Calculations with AM05, run in Quantum ESPRESSO, are made one candidate at a time to find which of 10 crystals of four elements reaches a band gap of 2.20 eV, within 0.10 eV. All geometries had been relaxed with PBE prior to the calculations reported here.

Already available for all candidates is the mean atomic mass, shown in the table.

\begin{tabular}{lr}
\hline
candidate & mean atomic mass (u) \\
\hline
InCuSn2O6 (R3) & 51.18 \\
KZr2BiO6 (Pmm2) & 52.65 \\
InBSbP (Pmm2) & 69.59 \\
Sc2Al3BiO9 (Cmmm) & 34.92 \\
LuScAl2O6 (P-3m1) & 36.99 \\
Mg2ZnHgTe4 (R3m) & 103.12 \\
TiTa3VC5 (I4mm) & 70.17 \\
ZnHgTeSe (Pmm2) & 118.14 \\
Pb4TeSe2S (R3m) & 143.30 \\
CaZnPt2F12 (P-1) & 45.22 \\
\hline
\end{tabular}

Among crystals of four elements, a higher mean atomic mass mostly goes with a smaller band gap, according to earlier results. The search uses this to choose the next candidate.

1. First in line is InCuSn2O6, with a calculated value of 0.00 eV.
2. Too low. A lower mean atomic mass should help, so LuScAl2O6 (36.99 u) comes next and yields 3.86 eV.
3. A linear estimate from the last two results places the target near a mean atomic mass of 43.09 u. The closest remaining candidate is CaZnPt2F12 (45.22 u), which yields 2.15 eV.

This crystal meets the target within the tolerance, which ends the search after three runs.